Selecting one of the crystals of space group Cm that contain arsenic by its Young's modulus

In this exercise, the Young's modulus of 10 crystals of space group Cm that contain arsenic is calculated candidate by candidate with PET-OMat-S in UPET 0.3.1, until one is found at 96.95 GPa within 2.00 GPa. We begin from the values of formation energy found in earlier calculations, which are given for each candidate in the table.

| candidate | formation energy (eV/atom) |
|---|---|
| AlGa3In2Sb4As2 | −0.148 |
| Al3Ga3AsN5 | −0.676 |
| AlGa5As6 | −0.356 |
| Al2AsP | −0.547 |
| Al3In3Sb4AsP | −0.143 |
| Al2Ga4As3P3 | −0.425 |
| Al5Ga6InSb9As3 | −0.189 |
| Al4AsP3 | −0.584 |
| Ga4In2As3N3 | −0.099 |
| Al5GaAs3P3 | −0.519 |

Earlier results for crystals of space group Cm that contain arsenic show that those with a higher formation energy mostly have a lower Young's modulus. This guides the choice of the next candidate.

For AlGa3In2Sb4As2, the first candidate, the Young's modulus is found to be 65.50 GPa. This is too low, so a crystal with a lower formation energy is taken next: AlGa5As6, with a formation energy of −0.356 eV/atom. It gives 96.28 GPa. This meets the requirement, and the search is complete after two runs.